The search varies the strain along [001] under uniaxial stress until the density of states near the Fermi level of YNi2Si2 (I4/mmm) matches 0.601 states/eV per atom within 0.005 states/eV per atom, using r2SCAN in VASP 6.6.1. A separate method, PBEsol, supplies the relaxed crystal structures used here. Runs are possible at -2, -1, 0, +1 and +2 % only.

The first run, at 0 %, gives 0.577 states/eV per atom. The result lies below the target. A second run at -2 % shows the direction and gives 0.535 states/eV per atom.

A straight line through the two latest results meets the target near +1.1 %. The closest available setting is +1 %, which gives 0.601 states/eV per atom. This meets the target of 0.601 states/eV per atom within the tolerance, so no further run follows.

The table that follows collects the runs described above in chronological order.

| strain (%) | DOS within 0.2 eV of the Fermi level (states/eV per atom) |
|---|---|
| 0 | 0.577 |
| -2 | 0.535 |
| 1 | 0.601 |